Pressure as a control on the maximum zone-centre phonon frequency without LO shift of Li2S (antifluorite)

Using PBEsol in VASP, we look for the pressure that brings the maximum zone-centre phonon frequency without LO shift of Li2S (antifluorite) to 434 cm⁻¹, allowing a tolerance of 8 cm⁻¹. It should be kept in mind that the calculations were restricted to 0, 5, 10, 15 and 20 GPa.

The first run, at 10 GPa, gives 477 cm⁻¹. Being above the target, this result calls for a second run to fix the direction. At 20 GPa, the value is 545 cm⁻¹. Fitting a straight line to the last two results gives an estimate of about 3.7 GPa. The nearest available choice is 5 GPa, where the calculation returns 434 cm⁻¹. The value falls within the tolerance, and the search stops here, having used three runs.

Taken together, the runs described above are shown in the table that follows, in the order they were completed.

```
pressure (GPa),"max. phonon at Γ, no LO shift (cm⁻¹)"
10,477
20,545
5,434
```